## Selecting from crystals that contain gallium by formation energy

We search 11 crystals that contain gallium for one with a formation energy of -1.196 eV/atom to within 0.090 eV/atom. Candidates are calculated one after another using MACE-MPA-0 in MACE.

The volume per atom of each candidate is known from earlier calculations and is listed in the following table.

```
candidate             volume per atom (Å³)
Sc2AlGaS6 (R3)                       19.67
YScGaN3 (P3m1)                       11.89
MgSc2Ga2CdO8 (Pm)                    12.18
Sc2AlGa3PN5 (P3)                     13.55
Ga2Cu (antifluorite)                 16.72
GaInSb2 (P-4m2)                      32.86
TaGaO4 (I4_1/amd)                    11.33
AlGaIn2N4 (P-42m)                    13.32
GaAgHg2Te4 (I-42m)                   34.57
RbGaSiO4 (P6_3)                      16.20
LiMgGa2 (P2/m)                       17.52
```

The choice of the next candidate follows a tendency seen in earlier results for crystals that contain gallium, where a larger volume per atom mostly goes with a higher formation energy.

The first candidate is GaAgHg2Te4, with a formation energy of -0.254 eV/atom. This is too high, so a crystal with a smaller volume per atom comes next: GaInSb2, whose volume per atom is 32.86 Å³. It gives -0.133 eV/atom. With GaInSb2, the value moves away from the target rather than toward it, showing that the volume per atom is not the only factor. The search goes on. Since the result is too high, the next candidate should have a smaller volume per atom. We choose Sc2AlGaS6, with 19.67 Å³, and obtain -1.277 eV/atom. This value agrees with the target of -1.196 eV/atom within the tolerance, so this crystal is the one looked for.